Searching crystals that contain nitrogen for a given Drude plasma energy

In this exercise we search among 11 crystals that contain nitrogen for one whose Drude plasma energy is 3.35 eV within 0.10 eV. Each candidate is calculated in turn with PBEsol in the unnamed code. Earlier calculations give the volume per atom of each candidate, as listed in the table below.

| candidate | structure | volume per atom (Å³) |
|---|---|---|
| Lu3N2 | R-3m | 16.1 |
| ZrVW2N2 | Amm2 | 12.5 |
| TaWMoN3 | R3 | 10.2 |
| Ca3SiN | Pm-3m | 21.3 |
| Ti2MoCN2 | I4/mmm | 9.6 |
| ScZrN2 | P4/mmm | 11.4 |
| ZrTiCN | R3m | 11.0 |
| ZrNbCN | P3m1 | 11.4 |
| Hf2TiCN2 | P-3m1 | 11.0 |
| VMoN2 | P-6m2 | 9.1 |
| TaNbN2 | P4/mmm | 10.5 |

For crystals that contain nitrogen, earlier results indicate that volume per atom and Drude plasma energy mostly run against each other. A larger volume per atom tends to mean a smaller value of Drude plasma energy, and we let this steer the search. The search opens with ScZrN2, whose Drude plasma energy is 6.68 eV. This is too high, so we turn to a crystal with a larger volume per atom: ZrVW2N2, whose volume per atom is 12.5 Å³. It gives 3.59 eV. Since the result is too high, we choose Lu3N2, whose volume per atom of 16.1 Å³ is larger. The calculation gives 3.16 eV. We now check whether any candidate remains worth computing. The results collected so far, interpreted through the rule that guided the search, indicate that the wanted crystal has a volume per atom between 12.5 Å³ and 16.1 Å³. Among the untried candidates there is none with a volume per atom in that range, so the search for 3.35 eV ends here after three runs. The closest value we reached was 3.16 eV, belonging to Lu3N2.